LDA calculations in GPAW are run one candidate at a time to find which of 15 films with (110) faces has an ionisation energy of 7.0 eV, within 0.1 eV.

Each candidate's band gap, known from earlier calculations, is given in the following table.

```
candidate,crystal structure,film,band gap (eV)
SiO2(110),I-4,18.5 Å,3.8
AgInTe2(110),I-42d,9.0 Å,1.0
LiCl(110),rock salt,16.1 Å,5.0
Si2N2O(110),–,"14 Å, N at the surface",3.7
ZrO2(110),I4_1/amd,4.2 Å,2.7
Ga2AsP(110),–,"8 Å, As at the surface",0.9
SrO(110),rock salt,7.2 Å,2.0
BP(110),–,"8 Å, P at the surface",0.4
RbKCl2(110),P4/mmm,6.3 Å,4.8
GaP(110),zinc blende,7.7 Å,1.1
CaF2(110),fluorite,9.4 Å,5.9
ZrSiO4(110),I4_1/amd,7.0 Å,4.3
Ga2SbAs(110),–,"8 Å, Sb at the surface",0.5
MgO(110),zinc blende,9.6 Å,3.0
Sn(110),diamond,"4.7 Å, H-capped",1.3
```

In earlier results for films with (110) faces, crystals with a larger band gap mostly show a higher ionisation energy, and the candidates are chosen accordingly.

For the first candidate, SiO2(110), the result is 8.1 eV. SrO(110) follows, as its band gap of 2.0 eV is smaller and the last result was too high. The result is 3.5 eV. Drawing a straight line through the last two results points to a band gap of about 3.4 eV. Si2N2O(110), with 3.7 eV, is nearest among those left and gives 7.0 eV. Here the result falls within the tolerance, identifying this crystal as the one looked for.